The question addressed here is what share of Si replaced by C gives Si (Ia-3) a mean nearest-neighbour distance of 1.44 Å, to within 0.04 Å. Each step is a calculation with r2SCAN, carried out in GPAW. The available settings are limited to 0, 12.5, 50, 75 and 100 %.

The search begins at 0 %, which yields 2.32 Å. The first run used a setting at one end of the available range, and its value was too high. Only settings on one side therefore remain, and the next is 50 %, which gives 1.76 Å. A straight line through the last two runs reaches the target at about 79 %. The nearest available setting is 75 %, which gives 1.65 Å. The change was in the right sense but insufficient, so 100 % is tried, with a result of 1.45 Å. That lies close enough to 1.44 Å, and the search stops after four runs.